## Solution: choosing among crystals of space group P2/m by longitudinal speed of sound

Problem: which of 13 crystals of space group P2/m has a longitudinal speed of sound of 3.3 km/s, to within 0.1 km/s? We calculate the longitudinal speed of sound with MACE-MPA-0 in MACE, one candidate at a time.

For each candidate we already have the mean atomic mass, which is shown here.

| candidate | mean atomic mass (u) |
|---|---|
| TiNb3 | 82 |
| ScIn3Cu4O8 | 48 |
| LuSc2InN4 | 54 |
| LiAu2Pt | 149 |
| HfTiNb2N4 | 59 |
| TaW2Mo | 161 |
| HfZn4SnO8 | 49 |
| Mg2ZnGeO4 | 31 |
| Nb5W | 108 |
| Ti3TaO8 | 38 |
| SrLi8CdB4O12 | 19 |
| Mn2Fe3Ni5 | 57 |
| LaYCu2O4 | 52 |

Previous results for crystals of space group P2/m indicate that the longitudinal speed of sound is mostly lower when the mean atomic mass is higher. That helps us choose among the candidates. The first candidate is Mg2ZnGeO4, and its longitudinal speed of sound comes out as 6.4 km/s. The value exceeds the target, so LiAu2Pt, with a higher mean atomic mass of 149 u, comes next and gives 3.3 km/s. That makes it the crystal we set out to find.